At which biaxial strain in the (001) plane does the band gap of LiCl (rock salt) reach 7.40 eV, within 0.02 eV? We answer this with r2SCAN calculations in the unnamed code. We can only run the calculation at -2, -1, 0, +1 and +2 %. No other settings are available.

Our first calculation is at 0 %. It yields 7.29 eV. This is too low. One run does not show which way to go, so we try -1 %. It gives 7.34 eV.

A linear estimate puts the target at about -2.2 %. We choose the nearest setting, -2 %. The run gives 7.40 eV. That is within the tolerance, so the search stops here.